We look for the biaxial strain in the (010) plane that brings the volume per atom of CoAuSiGe (Pmn2_1) to 14.481 Å³, to within 0.020 Å³, with PBEsol calculations run in GPAW. The available settings are -3.6, -2.4, -1.2 and 0 %, and no others.

A first calculation at −3.6 % yields 14.221 Å³. So far the result is too low, and stretching a crystal usually gives it more volume. The search therefore moves to −2.4 % and obtains 14.343 Å³. A linear estimate based on the last two runs gives about −1.0 %. The closest setting available is −1.2 %, with 14.481 Å³. Done: −1.2 % gives 14.481 Å³, within the tolerance.